We want to find the pressure at which Rh3Mo2 (P-3m1) has a volume per atom of 13.472 Å³, to within 0.040 Å³, using PBEsol calculations in VASP. Calculations are available only at the following settings: 0, 5, 10, 15 and 20 GPa.

The first run, at 0 GPa, gives 14.343 Å³.

With the result too high, we can rely on a simple physical fact: pressure lowers the volume per atom. The setting that this suggests next is 5 GPa, and it gives 14.095 Å³.

The last step went the right way but not far enough, so we go on to 10 GPa, which gives 13.870 Å³.

Following a straight line through the previous two results leads to about 18.8 GPa, so the next run is at 20 GPa. It gives 13.471 Å³.

Since this agrees with 13.472 Å³ within the tolerance, the search is complete after four runs.